### Finding the biaxial strain in the (100) plane that gives GaAl3N4 (I-42m) a wanted minimum direct gap

At which biaxial strain in the (100) plane does the minimum direct gap of GaAl3N4 (I-42m) reach 3.23 eV, within 0.02 eV? This is answered with AM05 calculations in SIESTA 5.4.2. The crystal structures were relaxed beforehand with PBEsol, a different method from the one used for these values. The calculations are limited to -4.5, -3, -1.5 and 0 %, and no other settings are possible.

Starting at 0 %, the value comes out as 3.29 eV. Next run: −1.5 %, which gives 3.20 eV. It was chosen because the first run used a setting at one end of the range and gave too high a value, so all remaining candidates lie on one side. Settings −1.5 % and 0 % are neighbours, and their results bracket 3.23 eV. Neither is close enough. The nearest result comes from −1.5 % (3.20 eV). Linear interpolation puts the target near −1.0 %.